### Locating the strain along [001] under uniaxial stress at which NbVWSi6 (P2) attains a target mean nearest-neighbour distance

Calculations with SevenNet-l3i5, performed in SevenNet, are used to determine the strain along [001] under uniaxial stress at which the mean nearest-neighbour distance of NbVWSi6 (P2) equals 2.531 Å to within 0.001 Å. Within this study, a crystal can be evaluated at -2.4, -1.6, -0.8 and 0 % only.

The search begins at 0 %, where the result is 2.523 Å.

The first run lay at the limit of the available settings, and its value is too low. Of the settings left, -0.8 % is taken next. The result is 2.526 Å.

A linear estimate from the last two runs places the target near -2.13 %. The closest setting available is -2.4 %, which yields 2.531 Å.

This value satisfies the tolerance, and the search therefore ends.

The table that follows lists each of the runs described above, ordered as they were performed.

```
strain (%)  mean nearest-neighbour distance (Å)
0                                         2.523
-0.8                                      2.526
-2.4                                      2.531
```